One candidate at a time, r2SCAN+D3(BJ)-ATM runs in the unnamed code look for a crystal among 15 crystals of space group Pm with a formation energy of -1.358 eV/atom, within 0.090 eV/atom. Earlier calculations give the mean nearest-neighbour distance of each candidate:

```
candidate     mean nearest-neighbour distance (Å)
HfSi2GeO8                                    1.83
Si2GeSnO8                                    1.82
Sn4Se7S                                      2.68
Zr4S5O3                                      2.28
As2SeSBrCl                                   2.48
Cd2Bi2BrClO4                                 2.26
ZrTiS6                                       2.29
GaIn3Sb2AsP                                  2.56
TiSnSe2S2                                    2.51
ZrTiSe3S3                                    2.39
ZrHfSn2S8                                    2.54
WSeS                                         2.45
ZrSi2GeO8                                    1.83
Mo4Te3Se5                                    2.58
W4Te3Se5                                     2.58
```

Among crystals of space group Pm, those whose mean nearest-neighbour distance is larger have mostly shown a higher formation energy in earlier results. The search uses this as a guide. First up is Zr4S5O3, at -2.392 eV/atom. To go up, the next choice is Mo4Te3Se5, whose mean nearest-neighbour distance of 2.58 Å is larger. It gives -0.572 eV/atom. A straight line through the two latest results reaches the target at a mean nearest-neighbour distance of about 2.45 Å. Next is WSeS, the closest left at 2.45 Å, giving -0.804 eV/atom. This is too high. The next candidate should have a smaller mean nearest-neighbour distance. ZrTiS6, at 2.29 Å, gives -1.368 eV/atom. This crystal fits the target, so the search stops here.